Which of 11 crystals of space group Fd-3m that contain oxygen has a minimum direct gap of 2.177 eV, within 0.070 eV? The minimum direct gap is calculated with PBEsol in CP2K 2026.2, one candidate at a time. For each candidate, the formation energy from earlier calculations is given in the table.

| candidate | formation energy (eV/atom) |
|---|---|
| Ti2Sb2O7 | -2.18 |
| SnO2 | -0.96 |
| SiO2 | -2.65 |
| GeO2 | -1.38 |
| Hf2Sb2O7 | -2.45 |
| Sn2Sb2O7 | -1.33 |
| Y2Ti2O7 | -3.44 |
| VAgO3 | -1.55 |
| AgNbO3 | -1.79 |
| Sc2Ti2O7 | -3.29 |
| TaAgO3 | -2.06 |

The choice is guided by earlier results for crystals of space group Fd-3m that contain oxygen, in which a higher formation energy mostly coincides with a smaller minimum direct gap.

For the first candidate, Y2Ti2O7, the minimum direct gap comes out as 2.828 eV. This is too high, so a crystal with a higher formation energy is next: Sc2Ti2O7, with a formation energy of -3.29 eV/atom. It gives 2.261 eV. The result exceeds the target. The next candidate therefore has a higher formation energy: SiO2 (-2.65 eV/atom), which gives 6.572 eV. Contrary to the rule of thumb, SiO2 lies further from the target. The formation energy alone does not decide the result, and the search goes on. Being above the target, this calls for a higher formation energy. SnO2, at -0.96 eV/atom, gives 1.138 eV. A linear estimate from the last two results places the target near a formation energy of -1.28 eV/atom. The closest remaining candidate is Sn2Sb2O7, at -1.33 eV/atom, with 2.182 eV. With a result inside the tolerance, this is the crystal sought, found after five runs.